# The minimum direct gap across crystals of space group R3m that contain carbon and a match to the target

To find which of 16 crystals of space group R3m that contain carbon has a minimum direct gap within 0.100 eV of 2.373 eV, I calculated the candidates in turn with PBEsol, using VASP 6.6.1. Here are the candidates with their mean atomic mass, which I had beforehand:

| candidate | mean atomic mass (u) |
|---|---|
| Si8GeSnC10 | 26.8 |
| ZnSiCS | 34.4 |
| VTlGeC | 85.0 |
| Ti3CO8 | 23.6 |
| YH3C3O6 | 17.2 |
| SiSnC2 | 42.7 |
| Al2CS | 24.5 |
| Ga2CS | 45.9 |
| Zr2Si3C5 | 32.7 |
| ScH3C3O6 | 13.8 |
| K4HgCS | 57.3 |
| MgSiSeC | 35.8 |
| GeSnCO | 54.8 |
| Sc4TeSeC2 | 51.3 |
| VGaC2 | 36.2 |
| VTlC2 | 69.8 |

Among crystals of space group R3m that contain carbon, a higher mean atomic mass has mostly gone with a smaller minimum direct gap in earlier results. I let that steer which candidate to try.

I began with Zr2Si3C5 and found a minimum direct gap of 1.144 eV.

Too low. Next I took ScH3C3O6, whose mean atomic mass is lower (13.8 u), and got 3.430 eV.

Following a straight line through the last two results, the target lies at a mean atomic mass of about 22.5 u. The nearest crystal left is Ti3CO8 (23.6 u), and its result was 2.729 eV.

From a linear estimate based on the last two results, the target should be near a mean atomic mass of 28.6 u. The closest remaining candidate is Si8GeSnC10, at 26.8 u, which gave 2.410 eV.

So this one fits, and I did not need to look further.